Pressure required for a target volume per atom in ZrSe2 (CdI2 type)

This search determines the pressure that gives ZrSe2 (CdI2 type) a volume per atom of 25.24 Å³ within 0.07 Å³. Each run is a PET-MAD-S 1.6+D3(BJ) calculation in UPET 0.3.1. No runs can be made at settings other than 0, 0.5, 1 and 2 GPa.

The initial run is at 1 GPa. It gives 24.69 Å³. The value so far is too low. Since pressure lowers the volume per atom, the next setting is 0.5 GPa, which gives 25.02 Å³. The linear estimate from the last two runs is about 0.17 GPa. The closest setting that can be run is 0 GPa, and it gives 25.38 Å³. Between 0 GPa and 0.5 GPa no further setting is available, and the target of 25.24 Å³ falls between their results. Neither is close enough. 0 GPa comes nearest with 25.38 Å³. A linear estimate puts the target at roughly 0.19 GPa.